Searching over biaxial strain in the (001) plane for a target minimum direct gap in Ca3PCl3 (Pm-3m)

For Ca3PCl3 (Pm-3m), we look for the biaxial strain in the (001) plane that gives a minimum direct gap of 1.578 eV (within 0.010 eV). Calculations with LDA in CP2K 2026.2 will tell us. Runs are possible at -3, -1.5, 0, +1.5 and +3 %, and at no other setting.

Our starting point is −1.5 %. There the value is 1.482 eV. We are too low, and one point says nothing about the slope. Next we run at 0 %, and get 1.580 eV. This is close enough to the target of 1.578 eV. We stop here. If we interpolate between runs, the exact value of 1.578 eV falls at about −0.03 %.